Tuning the volume per atom of SrRuO3 (I4/mcm) by biaxial strain in the (001) plane

This memo records a search for the biaxial strain in the (001) plane at which SrRuO3 (I4/mcm) reaches a volume per atom of 12.69 Å³, give or take 0.02 Å³. All runs use CHGNet 0.3.0 in the chgnet package. For this check, calculations are possible at -1, 0, +1 and +2 % only, and I cannot add intermediate settings.

At 0 % the result is 12.54 Å³. Status: the value is too low. From physics, stretching a crystal usually gives it more volume. I therefore ran +1 % next, which returned 12.68 Å³. This value is acceptable, and I stopped the search.